### Finding the share of Al replaced by In that gives Al2PN (P3m1) a chosen density

The aim is to find the share of Al replaced by In at which Al2PN (P3m1) has a density of 3.38 g/cm³, within 0.10 g/cm³. Each run is a PBE calculation in the unnamed code. Only 0, 16.7, 66.7, 83.3 and 100 % are possible as settings for the runs.

The first setting is 0 %, and it gives 2.69 g/cm³. The first result, from a setting at the edge of the range, falls short of the target. What is left lies on one side of that setting. The run with 66.7 % follows, and its result is 4.76 g/cm³. Drawing a straight line through the last two results puts the target near 22 %. The next run is at 16.7 %, the nearest setting available, and gives 3.32 g/cm³. That meets the target within the tolerance, so the search finishes with three runs.